We search 11 films that contain zinc for one with an ionisation energy of 5.6 eV, give or take 0.1 eV, running HSE06 in the unnamed code for one candidate at a time. The band gaps of the candidates come from earlier calculations and are listed below.

```
candidate          crystal structure    film  band gap (eV)
ZnTe(11-20)                   P6_422  11.4 Å          1.191
ZnAlNO(100)                   Pca2_1  13.7 Å          3.008
Zn3Hg2Se5(100)                  Imm2   6.2 Å          2.169
Mg2Zn2HgSe5(100)               I-4m2   6.2 Å          2.266
TaZn2N3(100)                  Cmc2_1   4.9 Å          3.168
Mg2ZnCd2S5(100)                 Imm2   6.0 Å          3.147
ZnInAsSe(11-20)                  R3m  12.5 Å          1.738
Sr2ZnCu2S2O2(100)             I4/mmm   4.0 Å          1.104
Sr2ZnBiP(010)                 P2_1/m   8.9 Å          1.273
ZnMoO4(110)                     P2/c  10.8 Å          3.947
MgZn2Hg2Te5(100)               I-4m2   4.5 Å          2.240
```

The choice follows a trend from earlier results: in films that contain zinc, the band gap and ionisation energy mostly rise together, so a larger band gap points to a higher ionisation energy.

Sr2ZnBiP(010) goes first, with an ionisation energy of 4.3 eV. That is too low, so we move to a crystal with a larger band gap: MgZn2Hg2Te5(100), at 2.240 eV. It gives 5.6 eV. That settles it. This crystal is the one sought, found after two runs.